Searching crystals that contain oxygen for a chosen band gap

The aim is to find, among 14 crystals that contain oxygen, a crystal with a band gap of 8.860 eV, allowing 0.200 eV. Calculations with GLLB-SC in GPAW are done for one candidate after another. The structures used here had previously been relaxed with PBE. Each candidate's mean atomic mass, known beforehand, appears in the table below.

| candidate | structure | mean atomic mass (u) |
|---|---|---|
| HfWO5 | I4mm | 63.2 |
| MgCO3 | R-3c | 16.9 |
| Ga2O3 | R3m | 37.5 |
| CaHfAl2O6 | Imm2 | 36.9 |
| CdSO4 | Pmn2_1 | 34.7 |
| Bi2SeO2 | I4/mmm | 105.8 |
| KSrCO3F | P-6m2 | 29.4 |
| Si2GeO6 | C2 | 25.0 |
| Ba3SrI4O2 | Cm | 103.9 |
| Li2O | antifluorite | 10.0 |
| HfSiGe2N4O2 | P1 | 44.0 |
| Zr2HfTiO8 | Cm | 44.7 |
| Na2Bi2SO3 | Imm2 | 68.0 |
| MgSn2O3 | P2_1/m | 51.6 |

Earlier results give a useful pointer here: among crystals that contain oxygen, those with a higher mean atomic mass tend, in most cases, to have a smaller band gap. We begin with Zr2HfTiO8, for which the calculation gives 5.190 eV. This is too low, so a crystal with a lower mean atomic mass is chosen next: Li2O, with a mean atomic mass of 10.0 u. It gives 8.964 eV. Since this result falls within the tolerance, this is the crystal that was sought, found after two runs.